Finding the uniaxial strain along z at which Lu (hcp) reaches a wanted volume per atom

Question: for which uniaxial strain along z is the volume per atom of Lu (hcp) equal to 28.56 Å³, within 0.06 Å³? I settle it with calculations at the PBE level in the unnamed plane-wave code. For the calculations, I am limited to -3, -2.5, -2, -1.5, -1, -0.5, 0, +0.5, +1, +1.5, +2, +2.5 and +3 %.

I start at 0 %, which gives 29.18 Å³. -1 % is the next setting I try, because the value is too high and stretching a crystal usually gives it more volume. It yields 28.89 Å³. A linear estimate from the last two runs puts the target at about -2.14 %. I use the nearest setting, -2 %, and obtain 28.60 Å³. That is close enough to the target of 28.56 Å³, and I stop.